Problem: at which strain along [001] under uniaxial stress does the uniaxial stress of Sb2Se3 (Pnma) reach -0.31 GPa, within 0.06 GPa? Calculations with HSE06+D3 in VASP 6.6.1 answer this. Only the following settings are available: -2, -1, +1 and +2 %.

The first run, at +2 %, gives 0.56 GPa. Known from physics: more stretching needs more tensile stress. With the current value too high, the search moves to +1 % and obtains 0.30 GPa. Drawing a straight line through the last two results puts the target at about -1.3 %, so -1 % is run next and gives -0.30 GPa. This is within the tolerance, so the search ends here.

All runs described above are listed below in the order in which they were made.

\begin{tabular}{lr}
\hline
strain (\%) & uniaxial stress (GPa) \\
\hline
2 & 0.56 \\
1 & 0.30 \\
-1 & -0.30 \\
\hline
\end{tabular}